Mean nearest-neighbour distance of MgAlNi6C2 (P4/mmm) as a function of pressure

This section describes a search for the pressure that brings the mean nearest-neighbour distance of MgAlNi6C2 (P4/mmm) to 2.044 Å, within a tolerance of 0.002 Å. All runs used PBE in VASP. Runs could be performed only at 0, 5, 10 and 15 GPa.

A first run at 5 GPa gives 2.026 Å. At this point the value is too low. It is known that pressure usually brings the atoms closer together. Following this, we chose 0 GPa, which gives 2.043 Å. This is within the tolerance, so the search is complete.